### Re3Te2Se2Br (single layer): finding the right biaxial strain in its plane for a target ionisation energy

Goal for Re3Te2Se2Br (single layer): find the biaxial strain in its plane at which its ionisation energy reaches 5.951 eV, within 0.005 eV. We calculate this with PBEsol in VASP 6.6.1. The structures used here were relaxed with PBE first. The available settings are limited to 0, +0.5, +1 and +1.5 %, and the answer must be sought among these.

Run 1 at 0 % gives 5.916 eV.

First run was at the edge of the available settings, and the value fell short. That leaves only settings on one side to try. Running +0.5 % next: 5.949 eV.

That is within the tolerance, so the search stops here after two runs.